Among 12 crystals that contain magnesium, one with a shear modulus within 3.00 GPa of 22.14 GPa is sought. Calculations are performed with r2SCAN in the unnamed code for a single candidate at a time. The candidates and their volume per atom, as known from earlier calculations, are given in the table below.

```
candidate,volume per atom (Å³)
Mg3HgO4 (P2/m),10.8
LaMgBN (P4/nmm),15.8
NaMgF3 (cubic perovskite),11.7
MgS (wurtzite),22.7
MgZnGe4O10 (Amm2),10.6
MgAu (CsCl type),17.5
Mg2SnO4 (Pbam),11.1
MgCdSeS (Pmm2),25.7
MgZrN2 (P3m1),12.7
MgBe7C4 (P-43m),7.6
MgSn2P2 (R-3m),22.4
MgFeF4 (Cmmm),11.5
```

Since earlier results for crystals that contain magnesium show a lower shear modulus mostly where the volume per atom is larger, the candidates are chosen with this in view.

For MgFeF4, the first candidate, the shear modulus comes out as 36.82 GPa.

This is too high, so a crystal with a larger volume per atom is taken next. The choice is MgZrN2, with a volume per atom of 12.7 Å³, and it gives 74.18 GPa.

With MgZrN2, the result moves in the opposite direction to that suggested by the rule of thumb. The volume per atom is clearly not all that counts, and the search continues with the remaining candidates. As the result exceeds the target, the next candidate should have a larger volume per atom. MgS, at 22.7 Å³, is chosen and yields 20.95 GPa.

This result matches the target within the tolerance, so the crystal is the one being looked for. The search required three runs.